# A search over crystals that contain sulfur for a given effective hole mass

Among 12 crystals that contain sulfur, one is sought with an effective hole mass of 0.91 mₑ, within 0.05 mₑ. Since each effective hole mass must be calculated with LDA in CP2K 2026.2, the candidates are taken one by one. The calculations use structures that had previously been relaxed with PBEsol. For each candidate, the band gap has already been calculated. These values are collected in the following table.

```
candidate   structure  band gap (eV)
ZnIn2S4        spinel          1.056
Mn2SeS           C2/m          0.424
MgZn4Hg3S8         Pm          0.538
Sc2SeSO        P6_3mc          0.311
Zn3Cd2SeS4        R3m          1.042
La2SO2          P-3m1          2.791
In2Ag2GeS6         Cc          0.585
Na5YSe2S2        P2_1          2.306
In4TeSeS2          Pm          0.390
Mg3Hg3SeS5       P31m          0.469
Al2CS             R3m          0.815
Mg3SeS2          P31m          2.727
```

Earlier results for crystals that contain sulfur show that those with a larger band gap mostly have a larger effective hole mass. This guides the choice of the next candidate.

For In4TeSeS2, taken first, the result is 0.34 mₑ.

This is too low, so a crystal with a larger band gap is chosen next: Zn3Cd2SeS4, with a band gap of 1.042 eV. It gives 0.27 mₑ.

Against expectation, the result for Zn3Cd2SeS4 is further from the target than before. Other factors besides the band gap must play a role. We continue. Since the value lies below the target, Na5YSe2S2 follows, with its larger band gap of 2.306 eV. It yields 1.71 mₑ.

Since the value lies above the target, ZnIn2S4 follows, with its smaller band gap of 1.056 eV. It yields 0.92 mₑ.

Since this is within the tolerance, this crystal is the one that was looked for.